### TaCrMo2N4 (P-6m2): reaching a target density by varying the strain along [11-20] under uniaxial stress

Search for TaCrMo2N4 (P-6m2): at what strain along [11-20] under uniaxial stress is the density equal to 10.224 g/cm³, within 0.007 g/cm³? Each run is a PET-OMat-S calculation in UPET 0.3.1. Runs are available only at -2.25, -1.5, -0.75 and 0 %.

The search starts at 0 %. The result is 10.130 g/cm³.

Current value: too low. It is known that stretching a crystal usually lowers its density. That points to -1.5 %, which gives 10.220 g/cm³.

This is within the tolerance. The search ends.